Which of the crystals of space group Cm has the wanted maximum zone-centre phonon frequency without LO shift

Goal: among 12 crystals of space group Cm, one with a maximum zone-centre phonon frequency without LO shift of 824 cm⁻¹, within 20 cm⁻¹. The maximum zone-centre phonon frequency without LO shift is calculated per candidate with MACE-MPA-0 in MACE 0.3.16.

The table below lists the bulk modulus of each candidate from earlier calculations.

| candidate | bulk modulus (GPa) |
|---|---|
| Al2GaInSe6 | 21 |
| AlIn5P6 | 73 |
| SiGe4C5 | 166 |
| LuAlGa2O6 | 141 |
| MgZn2HgO4 | 98 |
| ScAlIn2O6 | 120 |
| Ti4SiGe3 | 106 |
| Mg3Al2SnO8 | 161 |
| Al4AsP3 | 95 |
| GaInBSb3 | 54 |
| HfFe5Ge2Sn2 | 83 |
| YGaN2 | 104 |

Earlier results for crystals of space group Cm suggest a rule. Those with a higher bulk modulus mostly show a higher maximum zone-centre phonon frequency without LO shift, and this steers the choice.

First we calculate MgZn2HgO4: the maximum zone-centre phonon frequency without LO shift is 497 cm⁻¹. The result falls short of the target. We pick a crystal with a higher bulk modulus, SiGe4C5 at 166 GPa, and obtain 830 cm⁻¹. This crystal meets the target of 824 cm⁻¹, and the search stops here.